### Finding the right biaxial strain in the (0001) plane for a chosen volume per atom in SrCaF4 (R-3m)

We look for the biaxial strain in the (0001) plane that gives SrCaF4 (R-3m) a volume per atom of 14.958 Å³, within 0.040 Å³. Each run is a PBE calculation in SIESTA. Runs were possible at a fixed set of settings only. These were -1.5, 0, +1.5 and +3 %.

We start at 0 %. The result is 15.207 Å³. The search tries -1.5 % next and gets 14.966 Å³. The reason for this choice is simple. The value was too high, and stretching a crystal usually gives it more volume. This is close enough to the target of 14.958 Å³. The search stops after two runs.